This search looked for the biaxial strain in the (001) plane that brought the strain normal to the plane of AlB2N3 (I-4m2) to -0.5 %, within 0.1 %, using MS2 calculations in VASP. Runs were possible only at -1.6, -0.8, +0.8 and +1.6 %.

The starting point was -1.6 %, where the value came out as 0.9 %.

The value so far was too high. Since a crystal that is stretched in a plane usually gets thinner across it, the next run used -0.8 %, which gave 0.4 %.

The straight line through the two latest points met the target at about +0.64 %. At +0.8 %, the nearest available setting, the result was -0.5 %.

That value was close enough to -0.5 %, and the search stopped there, having taken three runs.